In this protocol the share of Al replaced by In is varied until the Debye temperature of AlFeCo2 (Heusler), calculated with MACE-MPA-0 in MACE, matches 552.56 K within 8.00 K. Only the settings 0, 33.3, 66.7 and 100 % are admissible in the runs, which means that the search proceeds over these values alone.

The first run, at 100 %, gives 383.95 K.
With the first run placed at the outermost setting and its result below the target, every remaining candidate lies on one side. The next step is 33.3 %, and it gives 486.83 K.
Since the previous step was in the right direction but too short, we proceed to 0 %, where the result is 548.71 K.
With this value inside the tolerance, the search is complete after three runs.